Which of the 14 crystals that contain caesium has a longitudinal speed of sound of 3.056 km/s, to within 0.080 km/s? Calculations with PBE in Quantum ESPRESSO 7.5 answer this, taking one candidate at a time.

Values of mean atomic mass, already known for all candidates, are as follows.

| candidate | mean atomic mass (u) |
|---|---|
| CsLi3F4 (Pm-3m) | 28.7 |
| Cs2PbF6 (Fm-3m) | 65.2 |
| Cs2NaInF6 (Fm-3m) | 51.8 |
| CsRbSnI6 (F-43m) | 122.1 |
| CsRbSnCl6 (F-43m) | 61.1 |
| Cs3KBr4 (Im-3m) | 94.7 |
| CsRbSr2Cl6 (Amm2) | 60.6 |
| Cs8BaPbBr12 (R-3) | 107.6 |
| CsK3F4 (Pm-3m) | 40.8 |
| CsPbI3 (cubic perovskite) | 144.2 |
| CsPbF3 (cubic perovskite) | 79.4 |
| CsPbBrCl2 (P4/mmm) | 98.2 |
| CsSrF3 (cubic perovskite) | 55.5 |
| CsTlI2 (P-3m1) | 147.8 |

Earlier results for crystals that contain caesium show that those with a higher mean atomic mass mostly have a lower longitudinal speed of sound. This guides the choice of the next candidate. CsRbSnCl6 is calculated first. Its longitudinal speed of sound is 2.252 km/s. Too low. Next: CsLi3F4, with a lower mean atomic mass (28.7 u). Result: 4.444 km/s. A straight line through the last two results puts the target at a mean atomic mass of about 49.2 u. Of the crystals left, Cs2NaInF6 comes nearest, with 51.8 u, and gives 3.469 km/s. A linear estimate gives about 61.6 u for the mean atomic mass required. Among the candidates not yet calculated, CsRbSr2Cl6 is closest at 60.6 u. Its result is 3.042 km/s. With this result the crystal matches the target of 3.056 km/s within the tolerance, and the search stops.